Target: a minimum direct gap of 2.19 eV for TiSnPb2O6 (P4mm), within 0.01 eV. The strain along [001] under uniaxial stress is varied in PBE runs with CP2K 2026.2. All crystal structures had been relaxed with another method, LDA, before these runs. Calculations can be done at -3.6, -2.4, -1.2 and 0 % and at no other settings.

Starting at −1.2 % gives 2.24 eV. This is above the target. With a single run the direction is unclear, so 0 % is tried next: 2.19 eV. That is close enough to the target of 2.19 eV, and the search stops after two runs.